### Target band gap for SiGeO4 (P2_1/c): search over strain along [001] under uniaxial stress

The aim is to find the strain along [001] under uniaxial stress at which the band gap of SiGeO4 (P2_1/c) reaches 2.503 eV, within 0.007 eV. This is determined by calculations with PBEsol in SIESTA. Calculations are available only at the following settings: -1, 0, +1 and +2 %.

Run 1 is made at +2 % and gives 2.430 eV. The first run used the extreme setting at one end of the available range, and its value was already too low. Only settings on one side of it could therefore raise the value, and the next run used 0 %, which gave 2.501 eV. The result agrees with the target of 2.503 eV within the tolerance, so no further runs were made.